## Search over pressure for a chosen density in ZrTiSi2 (Pmmm)

Aim: find the pressure at which ZrTiSi2 (Pmmm) has a density of 5.002 g/cm³, within 0.030 g/cm³. Calculations with r2SCAN in VASP. Only the following settings are open for runs: 0, 4, 8, 12 and 16 GPa.

Run 1, at 8 GPa, gives 5.299 g/cm³.

The value is too high. Pressure raises the density, so the search moves to 0 GPa, which gives 4.994 g/cm³.

That meets the target 5.002 g/cm³ within tolerance. Search stopped after two runs.

By interpolation between the runs, the exact value 5.002 g/cm³ corresponds to about 0.21 GPa.